This memo describes a search among 9 films with (110) faces that contain arsenic for one with an electron affinity of 4.349 eV, within 0.030 eV. Candidates are calculated one by one with PBEsol in GPAW 26.7.0. Prior to these calculations, all structures were relaxed with PBE.

Earlier calculations provide the band gap for each candidate. These values are given in the following table.

```
candidate       crystal structure                     film  band gap (eV)
In2SbAs(110)                    –   9 Å, As at the surface          0.560
LiCdAs(110)          half-Heusler                    6.7 Å          0.530
Ga5Sb3As2(110)                  –  11 Å, As at the surface          0.336
CdSiAs2(110)                I-42d                    4.2 Å          1.014
Al5Sb2As3(110)                  –  10 Å, Sb at the surface          0.225
InAs(110)             zinc blende                   19.6 Å          0.233
AlAs(110)                       –  10 Å, As at the surface          0.754
Ga3AsP2(110)                    –  12 Å, As at the surface          1.018
GaAs(110)             zinc blende                    4.1 Å          1.567
```

The selection relies on a trend seen in earlier results for films with (110) faces that contain arsenic: those with a larger band gap mostly have a smaller electron affinity.

The first candidate is GaAs(110), whose electron affinity comes out as 3.619 eV.

The result lies below the target, so In2SbAs(110) is taken next because of its smaller band gap of 0.560 eV. It gives 4.221 eV.

The linear estimate based on the last two results corresponds to a band gap of approximately 0.346 eV. The next candidate is therefore Ga5Sb3As2(110), with 0.336 eV, which gives 4.338 eV.

This is the crystal that was sought, and the search ends.